This exercise finds the biaxial strain in the (10-10) plane giving AlGaO3 (R32) a minimum direct gap of 4.09 eV, within 0.01 eV. All runs are PBE calculations in VASP 6.6.1. Only the settings -3.6, -2.4, -1.2 and 0 % are available for runs.

Starting at 0 % gives 3.86 eV. The first result, taken at an end of the range, was too low. This leaves only one direction open. Running with -2.4 % gives 4.06 eV.

The last step went the right way but not far enough. The next run, at -3.6 %, gives 4.09 eV. The value is close enough to the target, so the search ends after three runs.